At which biaxial strain in the (001) plane does Si2GeN4 (P2_1/m) reach a minimum direct gap of 3.697 eV, within 0.010 eV? We answer that by running GFN1-xTB calculations in tblite. We can only run it at -0.8, 0, +0.8 and +1.6 %, so those are the settings to pick from.

First try: 0 %, which gives 3.884 eV. We're over the target. To see which way things go, we try +0.8 %, and that gives 3.798 eV. From a straight line through the last two runs, the target should be around +1.74 %. We run at +1.6 %, the nearest available setting, and get 3.692 eV. That's within the tolerance of the target, so we can stop here.